# Mean nearest-neighbour distance of SiC (zinc blende) as a function of strain along [001] under uniaxial stress

For SiC (zinc blende), we searched for the strain along [001] under uniaxial stress at which the mean nearest-neighbour distance equals 1.897 Å to within 0.001 Å, using MACE-MPA-0 as implemented in MACE. Only the settings -2.4, -1.2, 0, +1.2 and +2.4 % are accessible in these calculations.

A first run at 0 % gives 1.899 Å. Our value is too high. We know that stretching a crystal usually moves its atoms apart, so the next setting to try is -1.2 %, and it yields 1.897 Å. This value is close enough to the target of 1.897 Å, and no further runs are needed.